**Locating the biaxial strain in the (001) plane that gives Mn2SeO (P-4m2) a chosen density**

Calculations with PBEsol, run in Quantum ESPRESSO, are used to find the biaxial strain in the (001) plane at which Mn2SeO (P-4m2) has a density of 5.416 g/cm³ to within 0.005 g/cm³. Only the following settings can be calculated: -2, -1, 0, +1 and +2 %.

At +1 %, the first result is 5.389 g/cm³. 0 % is chosen next because the value is too low and stretching a crystal usually lowers its density. It gives 5.417 g/cm³. This is within the tolerance, so the search ends.